# Finding the biaxial strain in the (001) plane that sets the density of ZrHfN2 (P4/nmm)

We look for the biaxial strain in the (001) plane at which ZrHfN2 (P4/nmm) has a density of 10.568 g/cm³. A deviation of up to 0.030 g/cm³ is accepted. Each run is a PBE calculation with VASP 6.6.1. Only the settings -2, -1, 0, +1 and +2 % are available for runs.

The first run, at +1 %, gives 10.228 g/cm³. So far the result is too low. From physics, stretching a crystal usually lowers its density. The next setting is chosen on the side this points to. 0 % gives 10.388 g/cm³.

From a linear estimate, the target lies at about -1.1 %. We pick -1 %, the nearest available setting, and get 10.553 g/cm³. This matches 10.568 g/cm³ within the tolerance. No further runs are needed.